Aim: find which of 13 crystals that contain tellurium reaches an effective hole mass of 0.14 mₑ, give or take 0.01 mₑ. Method LDA, program VASP 6.6.1, one crystal at a time. I collect the band gap of each candidate from earlier calculations in the table below.

```
candidate    structure  band gap (eV)
ZnCd3TeSe3         R3m           0.48
Zn3BeCd4Te8         Pm           0.98
Zn4Te3Se         P-43m           1.04
Li2Zn3Te4        P-43m           1.42
Cd3TeSeS          Imm2           0.39
Zn5CdTe3Se3         Cm           0.60
Mg2Zn3Te4Se       Imm2           1.35
Mg5CdTe3S3        P3m1           0.72
Mg2ZnHg3Te6         Cm           0.36
Zn5HgTe6          P3m1           0.49
Zn4TeSe2S         Amm2           0.56
Zn4TeSe3            Cm           0.82
Zn5Te4S            R3m           0.45
```

Earlier results for crystals that contain tellurium show that those with a larger band gap mostly have a larger effective hole mass. I use this to choose the next candidate. First candidate: Zn5HgTe6. Its effective hole mass comes out as 0.18 mₑ. Too high. I switch to a smaller band gap, choosing Mg2ZnHg3Te6 at 0.36 eV: 0.11 mₑ. A straight line through the last two results puts the target at a band gap of about 0.42 eV. Of the candidates left, Cd3TeSeS is nearest (0.39 eV), and it gives 0.13 mₑ. It matches 0.14 mₑ within the tolerance, so this is the crystal I wanted.